Which of 15 crystals that contain strontium has a mean nearest-neighbour distance of 3.47 Å, within 0.06 Å? We calculate the mean nearest-neighbour distance one candidate at a time with r2SCAN in VASP 6.6.1. The table below gives the known mean atomic mass of every candidate.

\begin{tabular}{lrr}
\hline
candidate & structure & mean atomic mass (u) \\
\hline
Sr2ZnN2 & I4/mmm & 53.73 \\
Sr2PdPt3 & R-3m & 144.48 \\
BaSrIn6 & Fm-3m & 114.23 \\
SrLaGa8 & C2/m & 78.43 \\
SrCaN & P2/m & 47.24 \\
SrPd2Sb2 & P4/nmm & 108.80 \\
Sr3Si6N2O12 & P-3 & 28.32 \\
Sr4Ca & R-3m & 78.11 \\
SrPtSi3 & I4mm & 73.39 \\
SrZrN2 & R-3m & 51.71 \\
Sr2FeRuO6 & Fm-3m & 42.81 \\
SrMg2As2 & P-3m1 & 57.21 \\
Sr3CaSe4 & Pm-3m & 77.35 \\
Ba2SrTi3O9 & P4/mmm & 43.32 \\
Rb5Sr2Bi3 & I4/mmm & 122.95 \\
\hline
\end{tabular}

For crystals that contain strontium, earlier results show that the mean nearest-neighbour distance is mostly larger where the mean atomic mass is higher. We let this guide the search.

1. We start with Ba2SrTi3O9. Its mean nearest-neighbour distance comes out as 2.14 Å.
2. The result is below the target, which points to a crystal with a higher mean atomic mass. For BaSrIn6, with a mean atomic mass of 114.23 u, the value obtained is 3.47 Å.

This crystal meets the target, and the search ends after two runs.